The candidates are 13 crystals that contain aluminium. The goal is a band gap of 0.90 eV, within 0.20 eV. We calculate the band gap of one candidate after another, with SCAN in VASP. The geometries used here were relaxed with another method, LDA.

The mean atomic mass of each candidate is already known:

```
candidate	structure	mean atomic mass (u)
Sc2AlGa2N5	R3m	32.6
AlAs	wurtzite	51.0
MgSc2ZnAl2O8	Imm2	25.8
AlGaO3	C2/m	28.9
Al3BSb4	R3m	72.3
AlPtPb	Imma	143.1
AlInSbP	R3m	73.6
La2AlGaS6	C2/m	56.7
Al3BP4	R3m	27.0
InAlSb2	R3m	96.3
AlWN2	Pmm2	59.7
Al3BAs4	R3m	48.9
AlGaInN3	P2_1	42.3
```

Among crystals that contain aluminium, earlier results link mean atomic mass and band gap. A higher mean atomic mass mostly means a smaller band gap. We pick candidates on that basis.

The first candidate is AlInSbP. Its band gap comes out as 0.00 eV. That is too low. So a crystal with a lower mean atomic mass is next: La2AlGaS6, with 56.7 u. It gives 1.06 eV. This crystal matches the target. The search ends.